The volume per atom of SrO (rock salt) is to be brought to 16.57 Å³, within 0.04 Å³, by adjusting the biaxial strain in the (001) plane. Each setting is calculated with PBEsol using Quantum ESPRESSO. Calculations are available only at the following settings: -3, -2, -1 and 0 %.

At −3 %, the first run yields 16.08 Å³. The next run uses −2 % and gives 16.32 Å³. This choice follows from the value so far being too low, since stretching a crystal usually gives it more volume. A linear estimate based on the last two runs gives about −1.0 %. Taking the nearest available setting, −1 %, the result is 16.56 Å³. This is within the tolerance, and the search ends after three runs.